We search 12 crystals that contain nitrogen for an elastic constant C12 of 57 GPa, within 9 GPa, calculating one candidate at a time with SevenNet-0+D3(BJ) in SevenNet.

For each candidate, the volume per atom from earlier calculations is given in the table.

```
candidate  structure  volume per atom (Å³)
Si5SnN8        F-43m                  9.25
Hf5SiN8        F-43m                 12.20
HfSi5N8        F-43m                  9.16
SrTaNO2         P4mm                 13.36
ScAl6InN8       R-3m                  9.09
Sn3N4          I-43d                 15.09
AlGa4N5          R3m                 11.29
Ca2NF          P-3m1                 15.50
YAl2GaN4       P-42m                 12.57
Ca2HN          P-3m1                 15.89
ZrSi5N8        F-43m                  9.26
YScN2         P4/mmm                 13.00
```

The choice is guided by earlier results for crystals that contain nitrogen, in which a larger volume per atom mostly coincides with a lower elastic constant C12.

We start with YAl2GaN4, which gives 139 GPa. This is too high, so a crystal with a larger volume per atom is next: Sn3N4, with a volume per atom of 15.09 Å³. It gives 65 GPa. The target of 57 GPa is met by Sn3N4, with 65 GPa. The search took two runs.